Search over biaxial strain in the (001) plane for a set mean nearest-neighbour distance in Sc2Si2O7 (C2/m)

This entry looks for the biaxial strain in the (001) plane at which Sc2Si2O7 (C2/m) has a mean nearest-neighbour distance of 1.715 Å, within 0.001 Å. The runs use PBEsol in VASP. No setting other than -2, -1, 0, +1 and +2 % is open for a run.

Starting at +2 % gives a value of 1.722 Å.
A value that is too high calls for a change of setting. It is known that stretching a crystal usually moves its atoms apart. This points to 0 %. With 0 %, the value is 1.715 Å.
The result meets the target within the tolerance. No further runs are needed.